Calculations with LDA in GPAW 26.7.0 with local orbitals, one candidate at a time, are to find which of 13 single layers has an electron affinity of 4.521 eV within 0.070 eV. The crystal structures had been relaxed beforehand with PBE+D3(BJ). The following table gives, for each candidate, the band gap obtained in earlier calculations.

| candidate | band gap (eV) |
|---|---|
| ZrHfSe3S | 0.34 |
| HfSe2 | 0.35 |
| InSe | 1.48 |
| Bi2Te3 | 1.02 |
| HfS2 | 1.00 |
| AgSbBr4 | 1.12 |
| ZnCdCl4 | 3.99 |
| NbInP2Br2 | 0.35 |
| ZrHfSe4 | 0.23 |
| HfO2 | 4.68 |
| As2Se3 | 1.52 |
| WMo2S6 | 1.81 |
| Hf2TiS6 | 0.43 |

For single layers, earlier results show that a larger band gap mostly goes with a smaller electron affinity, and this guides the choice. Starting with As2Se3, the result is 3.713 eV. The result is too low, which points to a smaller band gap. The next candidate is therefore ZrHfSe4, with a band gap of 0.23 eV, and it gives 5.398 eV. A straight line through the last two results puts the target at a band gap of about 0.90 eV. Of the crystals left, HfS2 comes nearest, at 1.00 eV, and gives 5.492 eV. Contrary to the rule of thumb, HfS2 lies further from the target, which shows that the band gap does not decide alone. The search continues. Since the result lies above the target, the next candidate should have a larger band gap. The choice is AgSbBr4 (1.12 eV), giving 4.814 eV. Since the result is too high, InSe is taken next, with its larger band gap of 1.48 eV. It gives 4.513 eV. At 4.513 eV, InSe meets the target, after five runs in all.